The task is to determine the share of Mo replaced by W that brings the electron affinity of MoS2 (single layer) to 3.74 eV, allowing a deviation of 0.02 eV. Each run is a PBE calculation in GPAW. Before the calculations, each structure was relaxed using PBEsol. Consider only 0, 25, 50, 75 and 100 %, since runs at any other setting are not possible here.

We begin at 0 % and obtain 4.14 eV. The first value is too high, and it was obtained at an end of the range. Only one direction is left. Setting 25 % gives 4.10 eV. Right direction, too small a step. At 75 % the calculation gives 3.91 eV. The last step went the right way but not far enough. The next run is at 100 %, further on, and gives 3.75 eV. This meets the target of 3.74 eV within the tolerance. The search ends after four runs.

The runs described above are listed below in the order in which they were made.

| share replaced (%) | electron affinity (eV) |
|---|---|
| 0 | 4.14 |
| 25 | 4.10 |
| 75 | 3.91 |
| 100 | 3.75 |